At which biaxial strain in the (100) plane does the volume per atom of Ti2SiGe (Pmmm) reach 15.57 Å³, within 0.04 Å³? We answer this with PBE calculations in VASP 6.6.1. Runs are possible only at -2.4, -1.2, 0, +1.2 and +2.4 %, so the answer is limited to these settings.

A first run at +1.2 % yields 15.65 Å³. The value so far is too high. Since stretching a crystal usually gives it more volume, the next run moves to -1.2 %. It gives 15.24 Å³. The target sits between the runs at -1.2 % and +1.2 %. At 0 %, between them, the value is 15.44 Å³. Between the neighbouring settings 0 % and +1.2 %, the result passes 15.57 Å³, but neither setting lands within the tolerance. The best available is +1.2 %, which gives 15.65 Å³. Interpolating linearly between the two results gives an estimate of about +0.7 %.